**Selection of a crystal with a prescribed Fermi velocity from crystals of three elements**

Out of 12 crystals of three elements, the search looks for one with a Fermi velocity of 4.20 ×10⁵ m/s ± 0.30 ×10⁵ m/s. Each candidate is calculated in turn with rev-vdW-DF2 in VASP. The geometries used here were obtained from an earlier relaxation with PBEsol.

The candidates and their known mean atomic mass are as follows.

| candidate | structure | mean atomic mass (u) |
|---|---|---|
| TiCuO2 | R-3m | 35.9 |
| Nb2VRe | P2/m | 105.7 |
| InAuSn2 | P-3m1 | 137.3 |
| VNiSi | half-Heusler | 45.9 |
| TiRh2W | P4/mmm | 109.4 |
| SrZrBi2 | R-3m | 149.2 |
| Fe2GeP | P-6m2 | 53.8 |
| TiTaC2 | R-3m | 63.2 |
| HgSiSb2 | P4/mmm | 118.0 |
| Fe2CoNi | P4/mmm | 57.3 |
| V2MnCo | P4/mmm | 53.9 |
| MnGaNi2 | Heusler | 60.5 |

For crystals of three elements, earlier results indicate that mean atomic mass and Fermi velocity mostly rise together. Candidates with a higher mean atomic mass are therefore expected to have a higher Fermi velocity.

The first calculation, for TiTaC2, yields 6.75 ×10⁵ m/s. As the result exceeds the target, the next candidate should have a lower mean atomic mass. TiCuO2, with 35.9 u, yields 2.99 ×10⁵ m/s. On a straight line through the last two points, the target corresponds to a mean atomic mass of approximately 44.7 u. The nearest remaining crystal, VNiSi (45.9 u), gives 1.43 ×10⁵ m/s. The result for VNiSi does not follow the rule of thumb and lies further from the target. The mean atomic mass alone is thus an incomplete guide. Since the result is below target, MnGaNi2 is chosen for its higher mean atomic mass of 60.5 u. It gives 4.19 ×10⁵ m/s. MnGaNi2 gives 4.19 ×10⁵ m/s, which meets the target of 4.20 ×10⁵ m/s, after four runs.